## Finding the strain along [001] under uniaxial stress that gives InTlBrCl (P4mm) a set band gap

Find, with PBE in the unnamed plane-wave code, the strain along [001] under uniaxial stress that gives InTlBrCl (P4mm) a band gap of 1.658 eV within 0.009 eV. The calculations can be run at -1, 0, +1 and +2 % and at no other setting.

The first run, at +2 %, gives 1.843 eV.

Since the first run, at an end setting, already gave a value that is too high, only one side is left. Next: 0 %, giving 1.728 eV.

Drawing a straight line through the last two results gives roughly −1.2 %. The closest setting, −1 %, yields 1.659 eV.

The target of 1.658 eV is met within the tolerance, and the search stops here.